## Minimum direct gap of Sr2HfTiO6 (P4/mmm) as a function of biaxial strain in the (001) plane

The aim here is to find the biaxial strain in the (001) plane at which Sr2HfTiO6 (P4/mmm) has a minimum direct gap of 2.474 eV, within 0.005 eV. The minimum direct gap was calculated with PBEsol in VASP 6.6.1. Only the settings -1.5, 0, +1.5 and +3 % are accessible in these calculations.

We started at −1.5 %, which gives 2.519 eV. Because the first run was made at an extreme setting and its value came out too high, the search can move in one direction only. With 0 %, the result is 2.518 eV. The value approached the target without reaching it, so the next run is further along, at +1.5 %. This yields 2.473 eV. This is within the tolerance of the target, and the search ends here.